# Targeting a given volume per atom within crystals that contain arsenic

Calculations with PET-OMAD-S in UPET were performed for one candidate at a time, to identify which of 11 crystals that contain arsenic has a volume per atom of 24.69 Å³ within 0.70 Å³. The mean atomic mass of each candidate, known beforehand, is listed below.

| candidate | structure | mean atomic mass (u) |
|---|---|---|
| Al5SbAsP3 | R3m | 42 |
| Ga3As2P | I-4m2 | 65 |
| Li2MgZnAs2 | P-4m2 | 42 |
| B4Sb3As | I-42m | 60 |
| K2Na2SiGeAs4 | C2 | 52 |
| Ga4Sb3As | P-43m | 90 |
| AlGa3In2As6 | Cm | 76 |
| Li2TaAsO6 | P4/m | 37 |
| GaIn4Sb3AsP | Cm | 100 |
| Al2InAs3 | Imm2 | 66 |
| B4AsN3 | P-43m | 20 |

The choice of candidates relied on earlier results for crystals that contain arsenic, in which the volume per atom is mostly larger where the mean atomic mass is higher. First, Ga4Sb3As was calculated. The result is 26.98 Å³. The result is too high. The next candidate, AlGa3In2As6, has a lower mean atomic mass (76 u) and gives 24.47 Å³. With this result within the tolerance, the search is complete. It required two runs.